### Finding the biaxial strain in the (10-10) plane that gives Mg2Zn5O7 (R3m) the volume per atom we want

We now use VASP and r2SCAN to find out at what biaxial strain in the (10-10) plane the volume per atom of Mg2Zn5O7 (R3m) comes to 11.804 Å³, allowing a tolerance of 0.008 Å³. You cannot pick any setting you like, though. A run can be carried out at -0.5, 0, +0.5 and +1 % only.

Starting at 0 %, we obtain 11.853 Å³.

At the moment the value is too high. It helps to recall that stretching a crystal usually gives it more volume. Following this, we choose −0.5 %, and the result is 11.799 Å³. We have found it: −0.5 % gives 11.799 Å³, close enough to 11.804 Å³.